# Searching crystals that contain zinc for a wanted volume per atom

The goal is a volume per atom of 26.392 Å³, within 0.800 Å³. There are 15 crystals that contain zinc to choose from, and each is calculated with r2SCAN in VASP 6.6.1 only when needed. Known in advance is the mean atomic mass of each candidate, as listed here:

```json
[
  {"candidate": "ZnCdHgSe3 (Cm)", "mean atomic mass (u)": 102.5},
  {"candidate": "Zn3CdSeS3 (R3m)", "mean atomic mass (u)": 60.5},
  {"candidate": "Mg3Zn3P4 (P-43m)", "mean atomic mass (u)": 39.3},
  {"candidate": "KZn2 (cubic Laves)", "mean atomic mass (u)": 56.6},
  {"candidate": "Mg4ZnSe2S3 (Imm2)", "mean atomic mass (u)": 41.7},
  {"candidate": "MgZnO2 (P4/nmm)", "mean atomic mass (u)": 30.4},
  {"candidate": "ScTaZnAs (Pmmn)", "mean atomic mass (u)": 91.6},
  {"candidate": "Zn3Be2Se4S (R3m)", "mean atomic mass (u)": 56.2},
  {"candidate": "ZnSn3S4 (P3m1)", "mean atomic mass (u)": 68.7},
  {"candidate": "CaZnF4 (P4/mmm)", "mean atomic mass (u)": 30.2},
  {"candidate": "Zn2FeSi (Heusler)", "mean atomic mass (u)": 53.7},
  {"candidate": "MgZn2O3 (Cm)", "mean atomic mass (u)": 33.8},
  {"candidate": "Zn3Ge (I4/mmm)", "mean atomic mass (u)": 67.2},
  {"candidate": "CaZn2O3 (I4/mmm)", "mean atomic mass (u)": 36.5},
  {"candidate": "ZnSn4Te5 (I4/mmm)", "mean atomic mass (u)": 117.8}
]
```

For crystals that contain zinc, the mean atomic mass and the volume per atom mostly rise together in earlier results, with a higher mean atomic mass going with a larger volume per atom. The choice below follows this. First, MgZnO2 is calculated, giving 9.524 Å³. The result is too low, so the search moves to a higher mean atomic mass. For ScTaZnAs, with 91.6 u, the value is 18.660 Å³. Since the result is too low, we pick a crystal with a higher mean atomic mass, namely ZnSn4Te5 (117.8 u), and get 30.816 Å³. Drawing a straight line through the last two results gives a mean atomic mass of about 108.3 u. The closest remaining candidate is ZnCdHgSe3, at 102.5 u, which gives 26.896 Å³. Since the result lies within the tolerance, the search is over and this crystal is the one sought.